## Selection of a crystal by Fermi velocity from crystals with the rock-salt structure

This search looked for a Fermi velocity of 5.49 ×10⁵ m/s, within 0.30 ×10⁵ m/s, among 11 crystals with the rock-salt structure. The Fermi velocity was computed candidate by candidate with PBEsol in SIESTA.

For reference, the candidates' volumes per atom from earlier calculations were as follows.

\begin{tabular}{lr}
\hline
candidate & volume per atom (Å³) \\
\hline
TiC & 9.9 \\
HfN & 11.4 \\
SiC & 8.3 \\
PdBi & 22.7 \\
ZrSi & 19.1 \\
CoO & 9.1 \\
CuO & 9.1 \\
InS & 22.3 \\
HgO & 14.1 \\
YS & 20.4 \\
HgS & 20.3 \\
\hline
\end{tabular}

Among crystals with the rock-salt structure, a larger volume per atom had mostly gone with a higher Fermi velocity in earlier results. The search used this as a guide, within crystals with the rock-salt structure only.

Candidate 1, ZrSi, gave a Fermi velocity of 4.50 ×10⁵ m/s. Too low. A larger volume per atom was sought, and YS, at 20.4 Å³, gave 9.21 ×10⁵ m/s. The last two results, joined by a straight line, pointed to a volume per atom of about 19.4 Å³. Among the remaining crystals, HgS was closest at 20.3 Å³, giving 5.42 ×10⁵ m/s. The match was found here, after three runs.